**Density of BaSrIrO4 (I4mm) as a function of biaxial strain in the (001) plane**

For BaSrIrO4 (I4mm), the biaxial strain in the (001) plane is sought at which the density equals 7.880 g/cm³, within 0.010 g/cm³. Calculations with PBEsol, carried out in VASP, provide the answer. The available settings are restricted to 0, +0.8, +1.6 and +2.4 %, and no intermediate values can be computed.

The initial run is made at 0 %. It gives 7.965 g/cm³.

The next run uses +1.6 % and gives 7.785 g/cm³. This setting was chosen because the value so far was too high, and stretching a crystal usually lowers its density.

On a linear estimate from the preceding two runs, the target should be met near +0.76 %. The next run is at +0.8 %, the nearest setting available, and gives 7.874 g/cm³.

The result is thus close enough to the target, and the search is complete after three runs.